At which biaxial strain in the (001) plane does the volume per atom of Ba2SrTi3O9 (Cmmm) reach 12.370 Å³, within 0.020 Å³? Calculations with rigid-ion Morse in LAMMPS answer this. The available settings are limited to -2, -1, 0, +1 and +2 %.

The first run, at 0 %, gives 12.575 Å³.

So far the value was too high. The next setting, −1 %, lies on the side indicated by the fact that stretching a crystal usually gives it more volume. Its result was 12.464 Å³.

By a straight line through the two latest values, the target lies at about −1.8 %. At −2 %, the nearest setting, the result is 12.363 Å³.

The target of 12.370 Å³ is met within the tolerance, and the search is complete.